Using PBEsol in Quantum ESPRESSO, I vary the strain along [010] under uniaxial stress until the volume per atom of FeS2 (Pnnm) is 13.229 Å³ to within 0.020 Å³. My runs have to be done at one of -1.2, 0, +1.2 and +2.4 %.

I started at 0 % and got 12.981 Å³. Result is too low. From physics, stretching a crystal usually gives it more volume. Next I ran +1.2 %, and it gave 13.104 Å³.

By a straight line through the last two results, the target lies at about +2.4 %. I ran the nearest setting, +2.4 %, and got 13.229 Å³. That matches 13.229 Å³ within tolerance. Done.

For the record, these are all the runs in the order they were made.

| strain (%) | volume per atom (Å³) |
|---|---|
| 0 | 12.981 |
| 1.2 | 13.104 |
| 2.4 | 13.229 |